## Adjusting the share of Zn replaced by Hg to set the lattice parameter a of ZnSe (zinc blende)

Using revPBE+D3 in SIESTA 5.4.2, we look for the share of Zn replaced by Hg at which the lattice parameter a of ZnSe (zinc blende) equals 5.975 Å to within 0.020 Å. Only the settings 0, 25, 75 and 100 % can be computed, and the search is restricted to these values.

At 25 %, the first calculation gives 5.747 Å.

Since the result is too low and the direction is not yet known, a second run follows at 100 %, giving 6.087 Å.

A straight line through the last two runs reaches the target at about 75 %. The nearest available setting is 75 %, which gives 5.972 Å.

That is close enough to the target of 5.975 Å, and the search stops after three runs.